The aim is to find the biaxial strain in the (0001) plane at which the volume per atom of Si3Ge (R3m) comes to 22.7 Å³, within 0.1 Å³. Calculations with PBE in VASP are used for this. The runs are restricted to the settings 0, +1.5, +3 and +4.5 %. Intermediate values cannot be computed.

The initial run at 0 % gives a value of 21.1 Å³.

It is known that stretching a crystal usually gives it more volume. With the current value too low, this points to +3 % as the next setting, which gives 22.2 Å³.

A linear estimate through the two latest runs gives about +4.4 %. The run at the nearest setting, +4.5 %, yields 22.7 Å³.

The result lies within the tolerance of the target value, so the search is complete after three runs.